Searching over the pressure for a wanted maximum zone-centre phonon frequency without LO shift in LaSe (rock salt)

At which pressure does the maximum zone-centre phonon frequency without LO shift of LaSe (rock salt) reach 195.1 cm⁻¹, within 1.0 cm⁻¹? Calculations with rev-vdW-DF2 in CP2K should answer this. Only a fixed set of settings can be run here: 0, 1.5, 3 and 6 GPa.

The first run, at 0 GPa, gives 181.8 cm⁻¹. We started at the end of the range, and the result came out too low. That leaves settings on one side only. Next is 1.5 GPa, which gives 188.6 cm⁻¹.

The last two runs, joined by a straight line, point to about 2.9 GPa. So the next run is at 3 GPa, the nearest setting available, and it gives 194.9 cm⁻¹. Good enough. The search is finished.